# Searching crystals that contain titanium for a chosen density

Which of 14 crystals that contain titanium has a density of 6.614 g/cm³, to within 0.200 g/cm³? We calculate the density for one candidate at a time, using PBEsol in the unnamed code. For every candidate we already know the mean atomic mass, as shown in the following table.

```
candidate,structure,mean atomic mass (u)
Ti3CrMoN5,I4mm,36.2
ZrTiCN,R3m,41.3
TiB,I4_1/amd,29.3
ZrHf2TiO8,I-4,52.0
ZrHf2TiO8,Amm2,52.0
Sr2TiPbO6,I4/m,52.6
TiVMo2O8,P-1,34.9
TiRu3,I4/mmm,87.8
TiRh7,Fm-3m,96.0
TiAlRhIr,P4mm,92.5
Pr2TiCoO6,Fm-3m,48.5
Ti4Ni3IrSi4,Pm,56.0
Zr2Ti3,Cm,65.2
TiMnRh2,Heusler,77.2
```

Earlier results for crystals that contain titanium show that those with a higher mean atomic mass mostly have a higher density. We use this to guide our choice. We begin with ZrHf2TiO8 (I-4), which gives a density of 7.981 g/cm³. The result is above the target, so the next candidate should have a lower mean atomic mass. We choose Ti3CrMoN5, with 36.2 u, and get 6.491 g/cm³. This is close enough, so this crystal is our answer after two runs.